## Looking through crystals that contain tin for a given elastic constant C11

We have 13 crystals that contain tin and want one whose elastic constant C11 is 327 GPa, plus or minus 10 GPa. One candidate at a time, we calculate it with LDA in VASP. Earlier calculations give us the formation energy for each candidate. They are collected here:

| candidate | structure | formation energy (eV/atom) |
|---|---|---|
| Ba2ZrSnO6 | Fm-3m | -3.1795 |
| TiSnPb2O6 | P4/mmm | -2.1856 |
| Hf2SiSnO8 | I-4m2 | -3.1575 |
| Si3SnC4 | P-43m | 0.0809 |
| ZrTiSn2S2O4 | I4mm | -2.1888 |
| Ag3Sn | Cu3Au type | -0.0219 |
| Sn3N4 | P6_3/m | 0.0237 |
| Cs2SnPbI6 | P4/m | -1.2665 |
| Li2AgSn | Heusler | -0.3564 |
| ZrSnO3 | cubic perovskite | -2.6694 |
| GeSn | wurtzite | 0.0450 |
| SnSeS | P3m1 | -0.4276 |
| ZnCdSn2O6 | R3 | -1.8111 |

We can lean on what is known for crystals that contain tin. There, those with a higher formation energy have mostly shown a lower elastic constant C11, and this guides the choice.

Let's begin with Cs2SnPbI6. Its elastic constant C11 is 26 GPa.

The value is below the target, so we move to Ba2ZrSnO6, with its lower formation energy of -3.1795 eV/atom. It gives 323 GPa.

That meets the target of 327 GPa within the tolerance, so this crystal is the answer. The search took two runs.